## Searching crystals that contain indium for a target effective electron mass

The question is which of 8 crystals that contain indium has an effective electron mass of 0.400 mₑ, within 0.010 mₑ. We calculate the effective electron mass one candidate at a time with mBJ in VASP 6.6.1. The geometries were taken as relaxed with r2SCAN, a different method from the one used for these results. Earlier calculations give the following minimum direct gap for each candidate.

\begin{tabular}{lr}
\hline
candidate & minimum direct gap (eV) \\
\hline
Sc2InBN4 (P3m1) & 1.7 \\
Sc3Al2InN6 (Amm2) & 2.6 \\
Ga2InN3 (R3) & 2.0 \\
InBO3 (R-3c) & 5.4 \\
AlGaIn2S5O (Cm) & 1.8 \\
MgZnIn4O8 (F-43m) & 3.7 \\
InAs (zinc blende) & 0.5 \\
ScZnInO4 (R3m) & 3.3 \\
\hline
\end{tabular}

Earlier work on crystals that contain indium gives a useful rule of thumb: larger minimum direct gap, mostly larger effective electron mass. That is what steers the next pick.

Our first run is on AlGaIn2S5O, which gives 0.247 mₑ. Too low. Next is ScZnInO4, whose minimum direct gap is larger at 3.3 eV, and it gives 0.400 mₑ. This crystal fits the requirement, which wraps up the search after two runs.